Among 14 crystals that contain silicon, I searched for one with a minimum direct gap within 0.1 eV of 0.5 eV, calculating the candidates one at a time with LDA in Elk 10.4.9. The crystal structures come from an earlier relaxation with PBE.

For all candidates, the mean atomic mass was known beforehand. It is listed here.

| candidate | mean atomic mass (u) |
|---|---|
| SiGe (Pmna) | 50.36 |
| RuSi (P2_13) | 64.58 |
| Ti3Pt3SiGe2 (P3m1) | 100.24 |
| SiGe (wurtzite) | 50.36 |
| Ru4Si3Ge (R3) | 70.15 |
| SiSn (zinc blende) | 73.40 |
| GeSiC2 (P-4m2) | 31.18 |
| SiO2 (I-42d) | 20.03 |
| Si3N4 (Fd-3m) | 20.04 |
| SiGe (zinc blende) | 50.36 |
| Si3Ge (R3m) | 39.22 |
| TiSiO4 (Cmmm) | 23.32 |
| SiS2 (I-42d) | 30.74 |
| SiGe (P-6m2) | 50.36 |

For crystals that contain silicon, earlier results indicate that a higher mean atomic mass mostly goes with a smaller value of minimum direct gap, and I chose the candidates with this in mind. I started with SiS2, which gives 3.1 eV. That is too high, so I turned next to a crystal with a higher mean atomic mass: Ru4Si3Ge, whose mean atomic mass is 70.15 u. It gives 0.3 eV. A straight line through the last two results puts the target at a mean atomic mass of about 67.34 u. Of the remaining candidates, RuSi comes nearest, at 64.58 u. It gives 0.3 eV. Too low, so I looked for a lower mean atomic mass and took SiGe (Pmna) (50.36 u). The result is 0.5 eV. I therefore take this crystal as the answer to the search, after four runs in total.